Target: a mean nearest-neighbour distance of 2.361 Å for FeCuSe2 (P-42m), within 0.001 Å. The biaxial strain in the (001) plane is varied in PBEsol runs with the unnamed code. Settings are limited to -3, -1.5, 0, +1.5 and +3 %.

A first run at 0 % yields 2.367 Å. Stretching a crystal usually moves its atoms apart. With the current value too high, the next setting is -1.5 %, which yields 2.360 Å. The result is within tolerance, which ends the search after two runs. Exactly 2.361 Å would lie at about -1.29 %, interpolated between runs.